## Selecting from crystals that contain calcium by formation energy

Among 12 crystals that contain calcium, we look for a formation energy of -0.84 eV/atom within 0.06 eV/atom, computing each candidate with MACE-MPA-0 in MACE 0.3.16.

The table below lists the volume per atom of each candidate from earlier calculations.

| candidate | structure | volume per atom (Å³) |
|---|---|---|
| CaPbO2 | P-6m2 | 16.2 |
| KCaHfNbO6 | F-43m | 13.6 |
| SrCaHf4Sn2O12 | I4/mmm | 14.3 |
| CaSb2O6 | P-31m | 13.9 |
| NaCaNbBiO6 | F-43m | 14.9 |
| CaZn3O4 | R3m | 13.8 |
| CaZrSb2 | R-3m | 28.3 |
| SrCaRh3O8 | R3m | 13.7 |
| SrCaHfGeO6 | F-43m | 12.4 |
| CaO2 | I4_1/amd | 16.6 |
| Ca2TeSe | R3m | 40.7 |
| RbCa2Nb3O10 | P4/mmm | 15.0 |

For crystals that contain calcium, earlier results link a larger volume per atom with a higher formation energy in most cases. The next choice relies on this. The search opens with KCaHfNbO6. Its formation energy is -3.02 eV/atom. This is too low, so we take a crystal with a larger volume per atom next: CaZrSb2, whose volume per atom is 28.3 Å³. It gives -0.81 eV/atom. That is within the tolerance, so the search has found its crystal.